At which share of Hg replaced by Cd does the Debye temperature of HgSe (zinc blende) reach 138.4 K, within 2.0 K? Answered by WC calculations in SIESTA. Runs are possible only at 0, 25, 50, 75 and 100 %.

Start at 75 %, giving 157.1 K. Too high. A second run at 50 % shows which way to go. It gives 145.1 K. The last two points, joined by a straight line, give about 36 %. Closest available is 25 %, giving 137.8 K. The target of 138.4 K is met within tolerance, so the search stops here.